The question is at which biaxial strain in the (0001) plane the band gap of WMoTe3Se (P3m1) comes to 0.912 eV, within 0.009 eV. It was answered by calculations with G0W0@PBEsol using VASP. Prior to these calculations, the structures were relaxed with rev-vdW-DF2. The settings available for the runs are limited to -1, -0.5, 0, +0.5 and +1 %.

The search was begun at 0 %, where 0.986 eV was obtained. As the value was too high and the direction of change was not yet known, a second run was made at −0.5 %. It gave 1.000 eV. The direction proved wrong, and a run on the opposite side at +0.5 % gave 0.907 eV. At +0.5 %, the result of 0.907 eV satisfies the target of 0.912 eV, so that three runs sufficed.